**Crystals of space group Pm that contain phosphorus screened for density of states near the Fermi level**

Among 11 crystals of space group Pm that contain phosphorus, the target is a density of states near the Fermi level of 0.767 states/eV per atom to within 0.020 states/eV per atom. Calculations use r2SCAN in VASP 6.6.1 and treat one candidate at a time. All calculations used structures relaxed beforehand with PBE. Known values of mean atomic mass for all candidates:

```json
[
  {"candidate": "GaBPN", "mean atomic mass (u)": 31.4},
  {"candidate": "Ta2NbMoP4", "mean atomic mass (u)": 84.3},
  {"candidate": "FeMoBiP", "mean atomic mass (u)": 97.9},
  {"candidate": "AlGa2BiP4", "mean atomic mass (u)": 62.4},
  {"candidate": "AlBPN", "mean atomic mass (u)": 20.7},
  {"candidate": "FeMoSbP", "mean atomic mass (u)": 76.1},
  {"candidate": "Ta2WMoP4", "mean atomic mass (u)": 95.7},
  {"candidate": "AlGa2AuP4", "mean atomic mass (u)": 60.9},
  {"candidate": "FeMoPbP", "mean atomic mass (u)": 97.5},
  {"candidate": "TiAlGa2P4", "mean atomic mass (u)": 42.3},
  {"candidate": "TaNb3P4", "mean atomic mass (u)": 72.9}
]
```

The search draws on a trend seen earlier for crystals of space group Pm that contain phosphorus: a higher mean atomic mass mostly comes with a higher density of states near the Fermi level.

Candidate 1, AlBPN, yields 0.086 states/eV per atom. The result falls short of the target. Moving to a higher mean atomic mass, we take Ta2WMoP4 (95.7 u), which gives 0.447 states/eV per atom. To bring the value up, FeMoBiP is chosen for its higher mean atomic mass of 97.9 u. It yields 0.778 states/eV per atom. With this result the crystal in question is found, after three runs.